### Finding the strain along [100] under uniaxial stress that gives CuS (P4_2/mmc) a desired transverse strain

For CuS (P4_2/mmc), the strain along [100] under uniaxial stress is sought at which its transverse strain comes to -0.23 %, within 0.03 %, by means of MACE-MPA-0 calculations performed with MACE. Calculations are available only at -1.6, -0.8, +0.8 and +1.6 %, so the answer can be given only in terms of these settings.

The first run, at +1.6 %, gives -0.33 %.

The present value is too low. Given that a crystal that is stretched in one direction usually shrinks across it, the appropriate step is towards +0.8 %, and the run at that setting returned -0.17 %.

At this point the search stops without success. The results for +0.8 % and +1.6 % enclose the target of -0.23 %, yet these neighbouring settings both miss the tolerance. Of the two, +0.8 % comes closest with -0.17 %, and a linear estimate between them puts the target at approximately +1.10 %.